Finding the biaxial strain in the (100) plane that gives SiO2 (P2_12_12_1) a set in-plane stress

Target: an in-plane stress of 0.447 GPa for SiO2 (P2_12_12_1), within 0.090 GPa. Calculations with PBE in Quantum ESPRESSO search over biaxial strain in the (100) plane. Runs can be made at -1.5, -0.75, +0.75 and +1.5 % and at no other settings.

Starting at -1.5 % gives -0.917 GPa. Because more stretching needs more tensile stress, a value that is too low points to +0.75 %. That setting gives 0.449 GPa. That meets the target of 0.447 GPa within tolerance. The search stops here, after two runs.